Using VASP with HSE06+D3, we search for the pressure that brings the density of FeC5O5 (C2/c) to 2.020 g/cm³ within 0.020 g/cm³. Calculations are available only at 0, 1, 2 and 3 GPa.

The first run, at 0 GPa, gives 1.860 g/cm³. With the value too low, the next step follows from physics: pressure raises the density. Hence 1 GPa, giving 2.025 g/cm³.

This meets the target of 2.020 g/cm³ within tolerance, ending the search after two runs. Interpolation between the runs places exactly 2.020 g/cm³ at about 0.97 GPa.